The question addressed here is which share of O replaced by S yields a lattice parameter c of 7.9969 Å for LiO (P6_3/mmc), within 0.0900 Å. It is answered by PBEsol calculations in VASP 6.6.1. The set of settings for which runs are possible is limited to 0, 25, 50, 75 and 100 %.

The first calculation, at 50 %, gives 8.5127 Å. With the value too high and the direction of change not yet known, a second setting, 100 %, is tried. This gives 9.4201 Å. A linear estimate from the last two runs places the target at about 22 %. The calculation is therefore performed at 25 %, the closest available setting, and yields 8.0066 Å. The target value, 7.9969 Å, is thus reached within the tolerance, and the search was stopped.